Task: find the strain along [001] under uniaxial stress at which the transverse strain of HfPbO3 (P4mm) reaches -0.22 %, within 0.05 %. We answer this with PBEsol calculations in ABINIT 10.8.3. Pick the setting from this list: -1.6, -0.8, +0.8 and +1.6 %. Other values cannot be run.

At -0.8 %, the first run gives 0.23 %.

With +0.8 % we get -0.23 %. We chose this setting because the last value was too high and a crystal that is stretched in one direction usually shrinks across it.

The result is within the tolerance. The search is done.

By interpolation between the runs, the value -0.22 % lies at about +0.765 %.